### Screening crystals that contain aluminium for a target effective hole mass

Which of 9 crystals that contain aluminium has an effective hole mass of 1.68 mₑ, within 0.06 mₑ? We calculate the effective hole mass one candidate at a time with r2SCAN in GPAW. The crystal structures were relaxed beforehand with PBEsol. For each candidate, the band gap is known from earlier calculations and is listed below.

| candidate | structure | band gap (eV) |
|---|---|---|
| Al3SbAs2 | Cmc2_1 | 1.812 |
| Al2GaBN4 | Pm | 4.321 |
| AlIn3P4 | R3m | 1.539 |
| TaAlO4 | I-4m2 | 2.756 |
| AlGaIn2S6 | P-6m2 | 0.833 |
| Al2InAs2P | I-4m2 | 1.714 |
| Al2AsP | F-43m | 1.765 |
| Al3As2P | I-4m2 | 1.810 |
| Al2Ga4As5P | Cm | 1.467 |

Guided by earlier results for crystals that contain aluminium, in which the effective hole mass is mostly larger where the band gap is larger, the search proceeds accordingly.

1. For TaAlO4, the first candidate, the effective hole mass comes out as 2.69 mₑ.
2. The result exceeds the target. We turn to AlIn3P4, whose band gap is smaller at 1.539 eV, and obtain 0.23 mₑ.
3. To raise the result, the search moves to a larger band gap with Al3As2P (1.810 eV), which gives 0.30 mₑ.
4. Too low: the next candidate needs a larger band gap. Al3SbAs2, at 1.812 eV, yields 0.30 mₑ.

No remaining candidate has a band gap in the expected range of 1.812 eV to 2.756 eV, a range that follows from the results and the search rule together. The search therefore stops after four runs. The closest result is 2.69 mₑ, for TaAlO4.